So we have 9 crystals of space group Fm-3m to pick from. Target band gap: 4.7 eV, tolerance 0.2 eV. Calculations are PBE0@PBE in GPAW 26.7.0, one crystal at a time. The geometries here were relaxed with PBEsol first. These calculations used them as they were. For each candidate we already know the mean atomic mass. Here it is:

| candidate | mean atomic mass (u) |
|---|---|
| Cs2SiF6 | 45.32 |
| K2SiF6 | 24.47 |
| Cs2LiBiBr6 | 96.12 |
| Cs2SnCl6 | 66.36 |
| Sr2ZnMoO6 | 43.26 |
| Ba2TaAlO6 | 57.86 |
| LaLuAl2O6 | 46.38 |
| Cs2CdPbBr6 | 106.49 |
| Rb2SiF6 | 34.78 |

Earlier results for crystals of space group Fm-3m show a pattern. Those with a higher mean atomic mass mostly have a smaller band gap. We use that to pick the next candidate.

First candidate: K2SiF6. Result: 10.6 eV. Above target. Next is Cs2SnCl6, whose mean atomic mass is higher, at 66.36 u. We get 4.7 eV. That matches 4.7 eV. This is the one. It took two runs.